Which of 10 crystals of space group R3m that contain oxygen has a mean nearest-neighbour distance of 2.134 Å, within 0.005 Å? Candidates are calculated one after another with SevenNet-0, run in SevenNet.

The candidates, with their known mean atomic mass:

```
candidate	mean atomic mass (u)
Sr3LaTa3O12	59.82
KAsCO	35.51
MgZnCd2O4	47.31
Ba3LaTa3O12	67.67
Ca3LaTa3O12	52.31
CuScO2	35.12
ScZnGaO4	34.87
VBiO3	61.58
ZrHfPb2O6	78.01
Ga2Cd3O6	52.06
```

Previous results for crystals of space group R3m that contain oxygen indicate that a higher mean atomic mass mostly comes with a larger mean nearest-neighbour distance. Candidates were chosen with this in mind. Ga2Cd3O6 is calculated first. Its mean nearest-neighbour distance comes out as 2.097 Å. To bring the result up, Sr3LaTa3O12 is calculated next, with a higher mean atomic mass of 59.82 u. It gives 2.078 Å. The rule of thumb fails for Sr3LaTa3O12: its result lies further from the target. The mean atomic mass therefore does not decide alone. More candidates follow. Since the last value falls short of the target, a candidate with a higher mean atomic mass is chosen. Ba3LaTa3O12 (67.67 u) gives 2.110 Å. A straight line through the last two points meets the target at a mean atomic mass of about 73.56 u. ZrHfPb2O6 is taken as nearest, at 78.01 u, and gives 2.131 Å. The crystal sought has been found.